There are 14 candidates, all crystals of space group Pm. The goal is a density of 4.16 g/cm³, with a tolerance of 0.30 g/cm³. Calculations use PBEsol in the unnamed plane-wave code, one crystal at a time. For every candidate, the mean atomic mass is already known:

```
candidate      mean atomic mass (u)
Ni4Ir4Si5Ge3                     85
Pt4SiGe3                        128
PdPt3Si2Ge2                     112
Co9CuAg2                         67
Bi3Sb                           187
Zr2Si3GeN8                       32
Ni4SiGe3                         60
Ni4Pt4Si5Ge3                     86
Pb3C                            158
Mg5CdTe6                         83
AlGa                             48
Hf2TiCo3SiGe2                    84
Ni2Pt2SiGe3                      94
NiPt3SiGe3                      111
```

Earlier results for crystals of space group Pm show a trend. Those with a higher mean atomic mass mostly have a higher density. This guides the choice.

NiPt3SiGe3 is calculated first. It gives 12.21 g/cm³.

The value lies above the target. A candidate with a lower mean atomic mass is needed. Zr2Si3GeN8, at 32 u, gives 4.20 g/cm³.

This is the crystal that was looked for. The search took two runs.